### Progress on finding the biaxial strain in the (110) plane that gives Fe3O4 (Fd-3m) the wanted density

At what biaxial strain in the (110) plane does the density of Fe3O4 (Fd-3m) come to 5.81 g/cm³, within 0.01 g/cm³? To answer this, we ran calculations with PBEsol in VASP 6.6.1 at a sequence of settings. The calculations could only be carried out at -1.6, -0.8, 0, +0.8 and +1.6 %, so the answer has to be read from these settings.

Our starting point was -1.6 %, where the calculation gave 5.92 g/cm³. The value obtained so far was too high, and since stretching a crystal usually lowers its density, the search moved to 0 %, which gave 5.87 g/cm³. A straight line through the last two runs reaches the target at about +1.92 %. The nearest available setting is +1.6 %, and the run there gave 5.81 g/cm³. Since this is within the tolerance, the search was complete.